At which pressure does ScInN2 (R3m) have a mean nearest-neighbour distance of 2.073 Å, within 0.002 Å? We answer this question with r2SCAN+rVV10 calculations in VASP 6.6.1. For this question, the available settings are 0, 2.5, 5 and 10 GPa, and we cannot compute any values in between.

The search starts at 0 GPa, where the result is 2.113 Å. The current value is too high, and pressure usually brings the atoms closer together. The next setting is therefore 5 GPa. It returns 2.091 Å. A linear estimate from the last two points puts the target at about 9.1 GPa. The closest setting available is 10 GPa, and it yields 2.072 Å. Since the value is within the tolerance, the search ends.